**Minimum direct gap among crystals of four elements**

Goal: a minimum direct gap of 4.233 eV, within 0.100 eV. Candidates: 14 crystals of four elements. Method: r2SCAN in VASP, one candidate per run.

We already have the mean nearest-neighbour distance of each candidate from earlier calculations. They are listed below.

| candidate | mean nearest-neighbour distance (Å) |
|---|---|
| Al2InAsP2 (Cm) | 2.4080 |
| Zn5HgSe2S4 (P3m1) | 2.3669 |
| ZrTiGe2O8 (P2) | 1.9070 |
| AlGaAsP (R3m) | 2.3892 |
| SrPtS2O (Cmcm) | 2.3894 |
| Cd4TeSe2S (P-42m) | 2.6296 |
| NaAlSiO4 (P6_3) | 1.7483 |
| ZnCdSnO3 (Pmm2) | 2.0202 |
| Sr3Zr2HfO9 (P4/mmm) | 2.2335 |
| RbScTi2O6 (I-42m) | 2.0661 |
| Cd4P6ICl (C2) | 2.4316 |
| Rb4Ni3Pd3S8 (C2) | 2.5170 |
| ZnBe2Cd2Te5 (R3m) | 2.5690 |
| Hf2Si2SO7 (Cm) | 1.7405 |

For crystals of four elements, those with a larger mean nearest-neighbour distance mostly have a smaller minimum direct gap. This guides the choice. The calculation for RbScTi2O6 comes first. It gives a minimum direct gap of 2.319 eV. Too low. Next is Hf2Si2SO7, whose mean nearest-neighbour distance is smaller (1.7405 Å). The result is 4.238 eV. The result meets 4.233 eV. This is the crystal we sought, found after two runs.